Searching crystals of space group P2/m that contain cobalt for a target formation energy

Among 12 crystals of space group P2/m that contain cobalt, one with a formation energy of -0.4013 eV/atom (tolerance 0.0200 eV/atom) is sought. Each candidate is calculated separately, PBE in GPAW. Candidates with their known mean atomic mass:

```
candidate   mean atomic mass (u)
CoCu2Ag                       73
CoNiMo2Si8                    45
Fe2CoPd                       69
CoNiW2Si8                     59
CoNi2IrSi8                    49
MnCoSb4                      100
CoNiCu2                       61
MnFe2CoNi2                    57
CoNi2Pt                       93
MnCoBi4                      158
AlCo                          43
ZnCo3F8                       33
```

For crystals of space group P2/m that contain cobalt, earlier results link mean atomic mass and formation energy: where the mean atomic mass is higher, the formation energy is mostly higher as well. This sets the order of the search.

The search starts at CoNiW2Si8, which gives a formation energy of -0.1091 eV/atom.

To bring the value down, AlCo is chosen for its lower mean atomic mass (43 u). Result: -0.4088 eV/atom.

That is within the tolerance around the target of -0.4013 eV/atom, so this crystal is the answer. The search took two runs.